### WMo2 (CdI2 type): adjusting biaxial strain in the (0001) plane to reach a set maximum zone-centre phonon frequency without LO shift

Task: find the biaxial strain in the (0001) plane at which the maximum zone-centre phonon frequency without LO shift of WMo2 (CdI2 type) reaches 237.4 cm⁻¹, within 1.0 cm⁻¹. Calculations with EAM in LAMMPS 22 Jul 2025 answer this. Runs are possible only at 0, +1.2, +2.4 and +3.6 %.

Run one: 0 %, giving 254.2 cm⁻¹. Already at an end of the range, the first run gave a value that is too high. That leaves settings on one side only. Next is +1.2 %, which gives 245.7 cm⁻¹. From the last two runs, a linear estimate gives roughly +2.4 %. +2.4 % is the nearest setting on offer, and it yields 237.2 cm⁻¹. That meets the target: +2.4 %, with 237.2 cm⁻¹, after three runs.